Finding a wanted maximum zone-centre phonon frequency without LO shift among crystals of three elements

Which of 11 crystals of three elements has a maximum zone-centre phonon frequency without LO shift of 831 cm⁻¹, within 30 cm⁻¹? Each candidate is calculated in turn. The calculations use SevenNet-l3i5 in SevenNet 0.13.0. Each candidate's mean atomic mass is given in the following table.

| candidate | structure | mean atomic mass (u) |
|---|---|---|
| In2Cu9Au | P3m1 | 83.2 |
| SrAuBi | P6_3/mmc | 164.5 |
| HfV3O8 | Immm | 38.3 |
| In2CO | R3m | 64.4 |
| CoPtSi | P6_3/mmc | 94.0 |
| ErZnPb | half-Heusler | 146.6 |
| SiGe6O8 | P6_3mc | 39.5 |
| BeAg4O6 | R-3m | 48.8 |
| TiMoN2 | P-3m1 | 43.0 |
| Si4Ge5Sn | Cm | 59.4 |
| Al3As3N8 | Pm | 29.8 |

Earlier results cover crystals of three elements. In them, a lower maximum zone-centre phonon frequency without LO shift usually accompanies a higher mean atomic mass. That trend guides which candidate comes next.

First candidate: ErZnPb. The calculation gives 154 cm⁻¹. Too low. The next pick is HfV3O8, whose mean atomic mass is lower, at 38.3 u. The result is 802 cm⁻¹. That is the crystal looked for. No further candidates are needed.